## Searching crystals that contain gallium for a given mean nearest-neighbour distance

The task is to find, among 11 crystals that contain gallium, one with a mean nearest-neighbour distance of 2.469 Å ± 0.020 Å. The candidates are calculated one after another with vdW-DF-cx in SIESTA. The mean atomic mass of each candidate is known beforehand. The values are:

| candidate | mean atomic mass (u) |
|---|---|
| BaGa2H2 (P-3m1) | 55.8 |
| Sc3GaN4 (P-6m2) | 32.6 |
| GaCuO2 (P6_3/mmc) | 41.3 |
| GaAlAs2 (Cm) | 61.6 |
| Ga4SbAs2P (R3m) | 72.7 |
| InGaZnO4 (R3m) | 44.8 |
| Lu2AlGaO6 (Cm) | 54.3 |
| AlGaSbN (P3m1) | 58.1 |
| MgGa2GeN4 (I-4) | 36.6 |
| Sc2GaInO6 (R3) | 37.0 |
| GaCuIBr3 (Cm) | 83.3 |

The choice is guided by a trend seen in earlier results for crystals that contain gallium: where the mean atomic mass is higher, the mean nearest-neighbour distance is mostly larger.

The search begins with InGaZnO4, and the result is 2.003 Å. The result is below the target. The next candidate should have a higher mean atomic mass, and Ga4SbAs2P (mean atomic mass 72.7 u) gives 2.472 Å. Since this value is within the tolerance of the target, the crystal is the one sought, found after two runs.